# Searching crystals that contain selenium for a given band gap

Exercise: which of 11 crystals that contain selenium has a band gap of 2.20 eV, within 0.10 eV? The band gap is calculated with G0W0@PBEsol in VASP 6.6.1, one candidate at a time. The geometries come from an earlier relaxation with another method, r2SCAN. The candidates, with their known mean atomic mass:

| candidate | structure | mean atomic mass (u) |
|---|---|---|
| BaSe | rock salt | 108 |
| LaNbSe4 | I4_1/a | 91 |
| Pb2SeS | P-3m1 | 131 |
| Zn4Se3S | P3m1 | 66 |
| CaCu2SiSeS3 | Cm | 46 |
| SiSe2 | C222_1 | 62 |
| SrSe | rock salt | 83 |
| GaInSeS | Pmn2_1 | 74 |
| CdSe | zinc blende | 96 |
| MgSe | wurtzite | 52 |
| MgHgSe2 | P6_3mc | 96 |

Guide: in earlier results for crystals that contain selenium, the band gap is mostly smaller where the mean atomic mass is higher.

First, MgHgSe2. Its band gap comes out as 0.73 eV. Too low, so the next pick has a lower mean atomic mass: SiSe2, 62 u, giving 3.00 eV. By a straight line through the last two points, the target needs a mean atomic mass near 74 u. GaInSeS, with 74 u, is closest among the rest and yields 2.23 eV. This is the crystal sought, found after three runs.